Crystals that contain cadmium: a search by formation energy

I look among 11 crystals that contain cadmium for one with a formation energy of -0.9329 eV/atom, within 0.0400 eV/atom. Each candidate is calculated separately with PBE in the unnamed code.

For each candidate I already have the mean atomic mass, shown in the table below.

```
candidate            mean atomic mass (u)
ZnCdBi4 (F222)                      169.0
BeCdSn2P4 (I-4)                      60.3
Tl2Cd2CuO6 (I4/mmm)                  72.1
MnCdTe2 (P4/mmm)                    105.6
Cd2BrCl3 (P-6m2)                     68.5
CdPb2Te2Se (P-3m1)                  143.5
CdFeO2 (I4_122)                      50.1
MgZn3Cd2Hg2Se8 (Cm)                  92.4
MgCd2SnO4 (P4mm)                     54.0
ZnCd4Hg3Se8 (Cm)                    109.3
ZrHfCd2O6 (Fm-3m)                    59.1
```

For crystals that contain cadmium, a higher mean atomic mass has mostly gone with a higher formation energy in earlier results, and this guides my choice.

I begin the search with MnCdTe2 and obtain -0.1346 eV/atom.

The result is above the target. I therefore choose MgCd2SnO4, with a lower mean atomic mass of 54.0 u, and get -1.2421 eV/atom.

I draw a straight line through the last two points and read off a mean atomic mass of about 68.4 u. Among those left, Cd2BrCl3 (68.5 u) is nearest, and I get -0.9279 eV/atom.

So this crystal is the one I wanted, and I stop here.